Here the aim is to find, among 10 films with (0001) faces, one with a work function of 3.8 eV, within 0.1 eV. The calculations use AM05 in SIESTA and cover one candidate at a time.

Below, the mean nearest-neighbour distance of each candidate is given. All values stem from earlier calculations.

```
candidate      crystal structure                     film  mean nearest-neighbour distance (Å)
Li2Mg(0001)                    –  15 Å, Mg at the surface                                3.049
LiAu2Hg(0001)                  –   7 Å, Au at the surface                                2.784
InCu6Sn(0001)                  –   8 Å, In at the surface                                2.592
Zr3Al(0001)             P6_3/mmc                   10.0 Å                                2.970
Li(0001)                       –  15 Å, Li at the surface                                2.998
Mg2PtSn(0001)           P6_3/mmc                   12.6 Å                                2.724
NaBi3(0001)             P6_3/mmc                    8.4 Å                                3.402
Li2Ag(0001)                    –  15 Å, Ag at the surface                                2.825
Al3Ni2(0001)                R-3m                    9.9 Å                                2.490
AlCu6Sn(0001)                  –   8 Å, Al at the surface                                2.580
```

The choice is guided by earlier results. For films with (0001) faces, those with a larger mean nearest-neighbour distance mostly show a smaller work function.

First, InCu6Sn(0001) is calculated. The result is 4.4 eV. The result is too high. The next candidate is LiAu2Hg(0001), with a larger mean nearest-neighbour distance of 2.784 Å. It gives 4.2 eV. This lies above the target. A crystal with a larger mean nearest-neighbour distance is tried next: Zr3Al(0001), at 2.970 Å. The result is 3.6 eV. A straight line through the last two results puts the target at a mean nearest-neighbour distance of about 2.908 Å. Of the candidates left, Li2Ag(0001) comes nearest, at 2.825 Å. It gives 3.8 eV. This crystal fits. Four runs were made in all.